Using PBEsol in the unnamed plane-wave code, we calculate the formation energy of 12 crystals that contain bismuth one by one until one reaches -1.7869 eV/atom within 0.0800 eV/atom.

From earlier calculations, the volume per atom of each candidate is known:

```
candidate,structure,volume per atom (Å³)
AlGaBiN,Pmm2,19.376
Tl2BiSbTe4,C2/m,33.082
Ba2Ag2BiAs,P-3m1,29.414
Ge2BiSbTe4Se,Cm,29.869
MgBiSbO6,P4_2nm,12.057
Li2NbBiO6,P4/m,12.020
Sc2AlBiO6,P-6m2,12.781
In3BBiAs3,Amm2,23.355
ScFeBi2O6,R3,12.923
Al2BiP,R3m,25.658
Lu4BiSbS4,P4/mmm,24.696
GaIn2Bi3,I-4m2,35.816
```

Earlier results for crystals that contain bismuth show that those with a larger volume per atom mostly have a higher formation energy. This guides the choice of candidates. Our first calculation, on Sc2AlBiO6, returns -2.5892 eV/atom. The result falls short of the target. We therefore pick AlGaBiN, whose volume per atom is larger at 19.376 Å³, and obtain -0.0941 eV/atom. From a linear estimate, the target lies at a volume per atom of about 14.902 Å³. Among the candidates left, ScFeBi2O6 is closest with 12.923 Å³, giving -1.8155 eV/atom. The search therefore ends with this crystal after three runs.